Screening crystals that contain hafnium for a specified maximum zone-centre phonon frequency without LO shift

Among 15 crystals that contain hafnium, a crystal is sought with a maximum zone-centre phonon frequency without LO shift of 564.92 cm⁻¹, within a tolerance of 20.00 cm⁻¹. The maximum zone-centre phonon frequency without LO shift of each candidate is calculated in turn with PET-OMAD-S, using UPET.

The mean nearest-neighbour distance of each candidate is known from earlier calculations and is listed below.

| candidate | mean nearest-neighbour distance (Å) |
|---|---|
| HfNbSi2 (Pmmn) | 2.6210 |
| HfTa3Si4 (Pmmn) | 2.5943 |
| Na2HfMoO6 (R3) | 2.0188 |
| ZrHf2TiSi4 (Pm) | 2.5476 |
| Hf3CN (R3m) | 2.2443 |
| HfZnCu2S4 (I-4) | 2.2991 |
| HfTa2SiC4 (P3m1) | 2.0048 |
| ZrHfN2 (R-3m) | 2.2468 |
| Hf4VC5 (R-3m) | 2.2449 |
| ZrHf2Nb (Pmm2) | 3.0485 |
| HfGeN2 (P-6m2) | 2.2576 |
| HfWCN (P3m1) | 2.2050 |
| HfW2Si6 (C222) | 2.5439 |
| HfTiTaN3 (P-3m1) | 2.1679 |
| HfTaNb2N4 (P2/m) | 2.1908 |

Previous results for crystals that contain hafnium indicate that the maximum zone-centre phonon frequency without LO shift is mostly lower where the mean nearest-neighbour distance is larger. This relation informs the selection.

The first calculation, for Hf3CN, gives a maximum zone-centre phonon frequency without LO shift of 585.89 cm⁻¹. To lower the result, the search moves to a larger mean nearest-neighbour distance, selecting HfGeN2 (2.2576 Å). The value obtained is 563.43 cm⁻¹. Accordingly, this is the crystal that was looked for, and no further candidates need be examined.